Among 11 films that contain germanium, one is sought whose net spin moment per atom is 1.288 μB, within 0.020 μB. Each candidate is calculated in turn, using LDA in CP2K. Before these calculations, the structures were relaxed with PBEsol.

Below, the density of states near the Fermi level of each candidate is given. All values stem from earlier calculations.

```
candidate	crystal structure	film	DOS within 0.2 eV of the Fermi level (states/eV per atom)
Fe5Ge3Sn2(10-10)	–	7 Å, Sn at the surface	0.83
MnNi2Ge(110)	Heusler	6.1 Å	0.55
MgMnGe(100)	–	8 Å, Mg at the surface	0.75
MnCoGe(11-20)	P6_3/mmc	4.0 Å	0.88
MgMn2GaGe2(100)	–	8 Å, Ga at the surface	0.54
MnFeGe2(100)	P2_1	4.6 Å	0.72
Fe3Ge(111)	Cu3Au type	4.1 Å	1.15
FeGe(001)	P2_13	4.6 Å	0.86
CaMn2Ge2(100)	I4/mmm	3.9 Å	0.97
MnAlGe(100)	P4/nmm	7.7 Å	0.62
Fe3Ge2(11-20)	P-6m2	3.9 Å	1.06
```

Earlier work on films that contain germanium gives a rule. A higher density of states near the Fermi level mostly means a larger net spin moment per atom. The search follows this rule.

1. The first calculation is for MnNi2Ge(110). Its net spin moment per atom is 1.095 μB.
2. This falls short of the target. The next crystal, MnFeGe2(100), has a higher density of states near the Fermi level of 0.72 states/eV per atom. Its result is 1.219 μB.
3. A linear estimate from the last two results places the target near a density of states near the Fermi level of 0.81 states/eV per atom. The closest remaining candidate is Fe5Ge3Sn2(10-10) (0.83 states/eV per atom). It gives 0.933 μB.
4. This is further from the target than before, although the rule of thumb said otherwise. The case of Fe5Ge3Sn2(10-10) shows that the density of states near the Fermi level is not all that counts. The search goes on. To raise the value toward the target, we move to a higher density of states near the Fermi level with Fe3Ge2(11-20), whose density of states near the Fermi level is 1.06 states/eV per atom. Its result is 1.322 μB.
5. A straight line through the last two results puts the target at a density of states near the Fermi level of about 1.04 states/eV per atom. Of the candidates left, CaMn2Ge2(100) comes nearest, at 0.97 states/eV per atom. It gives 1.288 μB.

This crystal is the one sought. The search took five runs.